We're searching for the strain along [100] under uniaxial stress that gives HfI2F2 (Cmmm) a band gap of 1.50 eV, plus or minus 0.01 eV, by running PBE+D3(BJ) in VASP at several settings. The set of possible runs is limited to -0.8, 0, +0.8 and +1.6 %.

At 0 %, the first calculation comes out at 1.42 eV. The result is too low. To find out which direction helps, we make a second run at -0.8 %, which comes out at 1.38 eV.

Using a straight line through the two latest runs, we'd expect the target at about +1.60 %. We run the nearest setting, +1.6 %, and get 1.50 eV. So the result falls within the tolerance, and the search is finished after three runs.